In this example, the question is which of 11 crystals that contain indium has a bulk modulus of 52.21 GPa, within 3.00 GPa. We calculate the bulk modulus for one candidate at a time, using MACE-MPA-0 in MACE 0.3.16. From earlier calculations we already know the mean nearest-neighbour distance of each candidate. The table lists them.

```
candidate      structure  mean nearest-neighbour distance (Å)
Sc3InB             Pm-3m                                 2.52
InFeBi2O6             R3                                 2.13
Ga3In5Sb4P4           Pm                                 2.58
ScInCu2O4           P2/m                                 1.93
Zr2AlIn2CdNi4       Amm2                                 2.62
ZnIn4CdS8          F-43m                                 2.52
In4Cu               Ccce                                 2.77
Mg2InCuSe4            P1                                 2.52
GaInB2N4              Pm                                 1.63
Ga2In3As3N2           Cm                                 2.23
ScInSe3         P6_3/mmc                                 2.69
```

What do earlier results for crystals that contain indium tell us? Mostly, a larger mean nearest-neighbour distance goes together with a lower bulk modulus, and we will let this guide the choice.

First on the list is ScInCu2O4, which gives a bulk modulus of 119.62 GPa. That is too high, so next is a crystal with a larger mean nearest-neighbour distance: ScInSe3, at 2.69 Å. It gives 53.48 GPa. That value is close enough to the target of 52.21 GPa, and this crystal is the one the search was after. It took two runs.